For GeSnO4 (Pmn2_1), the strain along [100] under uniaxial stress giving a minimum direct gap of 2.45 eV within 0.01 eV is located with GLLB-SC calculations in GPAW. The calculations use structures previously relaxed with PBE. Runs exist for 0, +0.5, +1 and +1.5 % and for no other setting.

Starting at 0 %, the result is 2.55 eV. The first run, at the limit of the available settings, gave too high a value. Only the settings on one side are left, and +1 % is tried next: 2.46 eV. This lies within tolerance, so the search stops after two runs.